We have 10 crystals of space group P6_3/mmc and want the one whose effective electron mass is 0.63 mₑ, give or take 0.04 mₑ. Using GLLB-SC in GPAW 26.7.0, we compute the effective electron mass candidate by candidate. Before these calculations, the crystal structures were relaxed with a different method, PBEsol. The table lists the band gap of each candidate, as known from earlier calculations.

| candidate | band gap (eV) |
|---|---|
| RbO | 5.1 |
| Li3Sb | 1.3 |
| NaO | 4.6 |
| CoAgO2 | 1.6 |
| ScAuO2 | 3.2 |
| KO | 5.3 |
| Sr3ReH7 | 2.5 |
| CsO | 4.9 |
| InAgO2 | 1.4 |
| SrIF | 6.4 |

The choice is guided by earlier results for crystals of space group P6_3/mmc, in which those with a larger band gap mostly have a larger effective electron mass.

Our first calculation, for CsO, gives 1.59 mₑ. The value is too high. Going to a smaller band gap, the next candidate is Li3Sb at 1.3 eV, giving 0.30 mₑ. By a linear estimate, the target should sit at a band gap near 2.2 eV. So we try Sr3ReH7, whose band gap of 2.5 eV is closest, and obtain 0.95 mₑ. The last two results, joined by a straight line, suggest a band gap of about 1.9 eV. Nearest among the rest is CoAgO2 with 1.6 eV, and it comes out at 0.62 mₑ. Close enough to 0.63 mₑ. This crystal is the one we were after.